Calculations with r2SCAN+D3(BJ) in GPAW show at which pressure the mean nearest-neighbour distance of AlBN2 (P-6m2) comes to 1.652 Å, within 0.001 Å. We can compute results at 0, 1, 2 and 4 GPa, and at no other setting.

We start at 2 GPa. The result is 1.648 Å.

The value so far is too low. It is known that pressure usually brings the atoms closer together. The next run therefore used 0 GPa and gave 1.652 Å. This meets the target of 1.652 Å within the tolerance. The search ends after two runs.